Finding a crystal with a wanted minimum optical phonon frequency among crystals of two elements

The aim is to find, among 10 crystals of two elements, one with a minimum optical phonon frequency of 85.97 cm⁻¹ (tolerance 6.00 cm⁻¹). Each candidate is calculated in turn with r2SCAN+D3(BJ) in VASP.

From earlier calculations, the candidates have the following volumes per atom:

<table>
<tr><th>candidate</th><th>structure</th><th>volume per atom (Å³)</th></tr>
<tr><td>AsP5</td><td>Cm</td><td>20.37</td></tr>
<tr><td>AlSe</td><td>P-6m2</td><td>24.86</td></tr>
<tr><td>CdCl2</td><td>R-3m</td><td>24.68</td></tr>
<tr><td>BeI2</td><td>Ibam</td><td>34.47</td></tr>
<tr><td>AsI3</td><td>P6_3</td><td>41.07</td></tr>
<tr><td>WO2</td><td>R3m</td><td>11.43</td></tr>
<tr><td>HfS2</td><td>CdI2 type</td><td>22.18</td></tr>
<tr><td>MoSe2</td><td>R3m</td><td>20.45</td></tr>
<tr><td>SiTe2</td><td>CdI2 type</td><td>27.77</td></tr>
<tr><td>GeO2</td><td>rutile</td><td>9.36</td></tr>
</table>

Following earlier results for crystals of two elements, in which a larger volume per atom mostly came with a lower minimum optical phonon frequency, the choice is made accordingly.

The first candidate is BeI2, with a minimum optical phonon frequency of 42.36 cm⁻¹.

Too low. Next is SiTe2, with the smaller volume per atom of 27.77 Å³, giving 83.22 cm⁻¹.

This lies close enough to the target of 85.97 cm⁻¹, which makes this crystal the answer.